**Picking a candidate from crystals of space group Cm by minimum direct gap**

Among 11 crystals of space group Cm, we want one whose minimum direct gap is 0.60 eV, within 0.05 eV. The minimum direct gap is calculated for each candidate in turn, with r2SCAN+D4 in the unnamed code. The crystal structures had been relaxed beforehand with PBE+D3(BJ).

The table gives the mean atomic mass of each candidate, which is known in advance.

```
candidate     mean atomic mass (u)
Ga6Se5S                         70
Bi5SbTe8Se                     151
Ga8Se7S                         71
In2Bi2As3Br3                   111
GaSb3Te2Se4                    101
Al6Se5S                         49
In2TeSe                        109
In6Se5S                         93
Al8Se7S                         50
In8Se7S                         94
Bi4Sb2Te9                      149
```

Earlier work on crystals of space group Cm gives a useful rule of thumb: higher mean atomic mass, mostly smaller minimum direct gap. That is what steers the next pick. Starting with In8Se7S, we get a minimum direct gap of 0.75 eV. Too high. Next is In2TeSe, whose mean atomic mass is higher at 109 u, and it gives 0.90 eV. That went the wrong way. In2TeSe does not follow the rule of thumb, which tells us mean atomic mass is not all that counts. On with the search. Since the value is too high, we try In2Bi2As3Br3, which has a higher mean atomic mass of 111 u. Result: 0.61 eV. That matches the target of 0.60 eV, and the search ends with this crystal.